## Finding the biaxial strain in the (0001) plane that gives Al2SbP (R3m) a target minimum direct gap

The aim was a minimum direct gap of 0.46 eV for Al2SbP (R3m), to within 0.01 eV, by adjusting the biaxial strain in the (0001) plane. The calculations used PBE in FLEUR. Structural relaxation was carried out separately, with PBEsol, prior to these calculations. It should be said that the calculations are restricted to -2, -1, 0, +1 and +2 %.

At 0 %, the calculation gives 0.42 eV. The value is below the target. Since one point does not indicate the direction, I tried -2 % next, which gave 0.49 eV. Drawing a straight line through the two most recent points puts the target near -1.1 %, so the next run is at -1 %, the closest setting available, and it yields 0.46 eV. The result is within the tolerance, which ends the search after three runs.